For MoP (WC type), the share of P replaced by As was sought at which the lattice parameter c equalled 3.312 Å to within 0.010 Å. The lattice parameter c was calculated with SevenNet-l3i5 using SevenNet. Only the settings 0, 33.3, 66.7 and 100 % were accessible to the calculations.

The search began at 66.7 %, where the result was 3.341 Å. This was higher than the target. A single result did not show in which direction to move, so the calculation was repeated at 0 %, which gave 3.195 Å. With the target enclosed by the runs at 0 % and 66.7 %, the next calculation was carried out at 33.3 % and yielded 3.269 Å. The search ended without a setting inside the tolerance. Results at the adjacent settings 33.3 % and 66.7 % bracketed the target of 3.312 Å, with 66.7 % the closer at 3.341 Å. Interpolating linearly, the target would have been reached at roughly 53 %.